### Finding the biaxial strain in the (001) plane at which CaLi2GeO4 (I-42m) reaches a target minimum direct gap

The question: at which biaxial strain in the (001) plane does the minimum direct gap of CaLi2GeO4 (I-42m) reach 5.814 eV, within 0.010 eV? We answer it with HSEsol calculations in VASP 6.6.1. The atomic positions and cells were first relaxed with PBEsol. The available settings are 0, +1.5, +3 and +4.5 %. No other values can be run.

First run: 0 %. Result: 6.081 eV. The first run used the setting at one end of the range, and its value came out too high. Only settings on one side remain, so +1.5 % is next. It gives 5.994 eV. From the last two runs, a linear estimate gives about +4.6 %. The closest setting we can use is +4.5 %. This gives 5.809 eV. The tolerance is met, and no further run is needed.